Target: a lattice parameter a of 3.33 Å ± 0.02 Å for GaInSbCl (P3m1). Setting varied: pressure. Method: rev-vdW-DF2 in VASP. Runs are available only at 0, 1, 2 and 3 GPa.

At 2 GPa, the starting point, the result is 3.43 Å.

Because pressure usually shortens the lattice parameters, a value that is too high calls for a move toward 3 GPa. That run gives 3.33 Å.

This is within the tolerance, and the search ends.